## Finding the pressure that gives KScHf2O6 (Amm2) the wanted volume per atom

Goal: find the pressure at which the volume per atom of KScHf2O6 (Amm2) is 13.123 Å³, give or take 0.040 Å³. The calculations are done with PET-OMAD-S+D3(BJ) in UPET. Only a fixed set of settings is available for runs, namely 0, 2.5, 5 and 10 GPa.

We start at 0 GPa and get 13.337 Å³. We know that pressure lowers the volume per atom. With the current value too high, that points toward 2.5 GPa, which comes out at 13.120 Å³. This falls inside the tolerance, so the search is finished. If we interpolate between the runs, the value would be exactly 13.123 Å³ at about 2.47 GPa.